Search of crystals that contain nickel for a crystal of given Debye temperature

Using EAM in LAMMPS, I calculate the Debye temperature of one candidate at a time, looking among 12 crystals that contain nickel for a value of 377 K within 4 K. I start from the mean nearest-neighbour distances of the candidates, which earlier calculations provide:

| candidate | mean nearest-neighbour distance (Å) |
|---|---|
| CoNiPt2 (Pmmm) | 2.60 |
| Co2Ni2Pd3Pt (Amm2) | 2.61 |
| NiCu2Pt (P4/mmm) | 2.52 |
| CoNi2Pt3 (P4/mmm) | 2.59 |
| FeNi4Pd2Pt (P4mm) | 2.51 |
| Fe2Co2Ni3Pd (Pmm2) | 2.52 |
| NiPd3 (Cu3Au type) | 2.71 |
| Ni3Pd5 (Cmm2) | 2.62 |
| Fe3Ni8Pt (Pmmm) | 2.49 |
| Fe2Ni9Pd (Cmmm) | 2.49 |
| Co2NiPt (P4/mmm) | 2.55 |
| Fe3CoNi5Pt3 (Pmm2) | 2.54 |

For crystals that contain nickel, earlier results show mean nearest-neighbour distance and Debye temperature mostly moving in opposite directions: a larger mean nearest-neighbour distance usually means a lower Debye temperature. I pick candidates accordingly.

First, NiCu2Pt: 308 K. That is too low, so I turn to a crystal with a smaller mean nearest-neighbour distance: Fe3Ni8Pt, at 2.49 Å. It gives 377 K. This crystal fits the requirement. Search complete.